Here the target is a longitudinal speed of sound of 8.97 km/s, within 0.07 km/s. There are 10 crystals that contain arsenic to choose from. We work through them one at a time with PBEsol in VASP.

Below is the mean nearest-neighbour distance for each candidate. These values come from earlier calculations.

| candidate | mean nearest-neighbour distance (Å) |
|---|---|
| Mg4AsBrCl4 (Amm2) | 2.506 |
| Al3GaSb3As (Pm) | 2.566 |
| GaBAs2 (R3m) | 2.174 |
| Li2Be2SbAs (P-6m2) | 2.487 |
| ScPdAs (half-Heusler) | 2.623 |
| Ga4SbAs2P (Pmm2) | 2.428 |
| Al4SbAs2P (I-42m) | 2.435 |
| Li5TiAs2N (P4/mmm) | 2.195 |
| WAs2 (I4/mcm) | 2.560 |
| B6SbAsP4 (C222) | 2.001 |

For crystals that contain arsenic, earlier results link mean nearest-neighbour distance and longitudinal speed of sound. Where the mean nearest-neighbour distance is larger, the longitudinal speed of sound is mostly lower. That steers the search.

1. The first candidate is Al3GaSb3As. Its longitudinal speed of sound comes out at 4.68 km/s.
2. A smaller mean nearest-neighbour distance should bring the value up. So we try B6SbAsP4, at 2.001 Å. The result is 8.95 km/s.

That is the crystal we wanted. It took two runs.